The question considered here is which biaxial strain in its plane gives MoTe2 (single layer) a minimum direct gap of 0.95 eV, to within 0.02 eV. It is answered with LDA (VWN) calculations carried out in FLEUR. These calculations start from structures that had already been relaxed with PBE. The set of settings at which calculations were possible is limited to 0, +1.5, +3 and +6 %.

A first run is made at 0 %, giving 1.07 eV. A value that is too high at an extreme setting leaves only one direction open. Accordingly, +1.5 % was examined next, and it gave 0.96 eV. Since this agrees with the target of 0.95 eV to within the tolerance, the search concludes after two runs.